Choice of a crystal among crystals of space group C2 by formation energy

The task is to find, among 12 crystals of space group C2, one with a formation energy of −2.38 eV/atom within 0.10 eV/atom. Candidates are calculated one by one with PBE in the unnamed plane-wave code. The table gives the volume per atom of the candidates, known from earlier calculations.

| candidate | volume per atom (Å³) |
|---|---|
| YTiTa2O8 | 11.669 |
| YSc2AlSi4O14 | 11.651 |
| Ta4As3P | 17.157 |
| Cd2Sn2As3P | 28.559 |
| ScAlSi2O7 | 10.732 |
| Ta3NbP4 | 15.905 |
| ScGaSi2O7 | 11.179 |
| NaLi3Al4O8 | 11.351 |
| Ge4Se7S | 29.136 |
| ScInSi2O7 | 12.108 |
| Sc4Se2SO3 | 16.972 |
| Si3Se2O4 | 18.153 |

For crystals of space group C2, earlier results link a larger volume per atom to a higher formation energy in most cases. The choice of the next candidate follows this trend. The calculation for NaLi3Al4O8 comes first and yields −2.66 eV/atom. Since the value lies below the target, ScInSi2O7 is chosen next for its larger volume per atom of 12.108 Å³. It yields −2.68 eV/atom. Against the rule of thumb, ScInSi2O7 moved the result away from the target. The volume per atom alone does not decide the outcome. To raise the result, a crystal with a larger volume per atom is taken: Sc4Se2SO3 (16.972 Å³). Its result is −2.37 eV/atom. This is the crystal that was looked for, and the search stops here.